## Pressure as a control parameter for the entropy at 298 K of NaI (rock salt)

The pressure at which the entropy at 298 K of NaI (rock salt) equals 47.7 J/(K·mol of atoms) within 0.2 J/(K·mol of atoms) is sought. Calculations are carried out with PET-OMAD-S in UPET. Runs are possible at the following settings only: 0, 0.5, 1, 1.5 and 2 GPa.

The initial setting is 0 GPa, for which the calculation gives 49.6 J/(K·mol of atoms). The first run was made at the extreme setting of the range, and the value obtained there was too high. Only settings on one side remain, so 0.5 GPa is run next. It gives 48.4 J/(K·mol of atoms). The last two runs are joined by a straight line, which meets the target at roughly 0.79 GPa. A run at 1 GPa, the nearest available setting, yields 47.3 J/(K·mol of atoms). A setting within the tolerance is not found. The results for the adjacent settings 0.5 GPa and 1 GPa lie on either side of the target of 47.7 J/(K·mol of atoms), each outside the tolerance. Of the two, 1 GPa is closer, at 47.3 J/(K·mol of atoms). The target is estimated to be reached at about 0.82 GPa by a straight line between them.